**Selection of a crystal with a chosen shear modulus from crystals of space group Pnnm**

Among 10 crystals of space group Pnnm, one is sought whose shear modulus equals 74.3 GPa to within 4.0 GPa. Candidates are calculated one by one with PET-OMAD-S in UPET. For each candidate, the volume per atom is already available from previous calculations.

```
candidate  volume per atom (Å³)
RuSb2                     21.00
InS                       23.06
RuP2                      14.28
FeSe2                     15.89
RuSe2                     17.92
RuAs2                     16.61
MgCl2                     21.39
OsS2                      15.24
FeS2                      13.00
CaBr2                     31.94
```

Among crystals of space group Pnnm, a larger volume per atom has mostly gone with a lower shear modulus in earlier results. The choice of candidates follows this.

Starting with RuP2, the result is 115.7 GPa.

The result exceeds the target. The next candidate should have a larger volume per atom, and RuSb2, at 21.00 Å³, is chosen. It yields 72.0 GPa.

This is the crystal sought. The search ends after two runs.